The volume per atom is sought at which SrTe (rock salt) has a pressure of 0.2 GPa within 0.2 GPa. Each run is an r2SCAN calculation in VASP. Runs can be performed at 33.855, 35.427, 36.186 and 37.688 Å³ and at no other setting.

At 33.855 Å³, the first result is 4.9 GPa. The current value is too high. It is known that a smaller volume means a higher pressure, so the search moves to 35.427 Å³ and obtains 2.6 GPa. A straight line through the last two runs reaches the target at about 37.07 Å³. The nearest available setting, 37.688 Å³, gives 0.1 GPa. The target 0.2 GPa is met within the tolerance, which ends the search after three runs.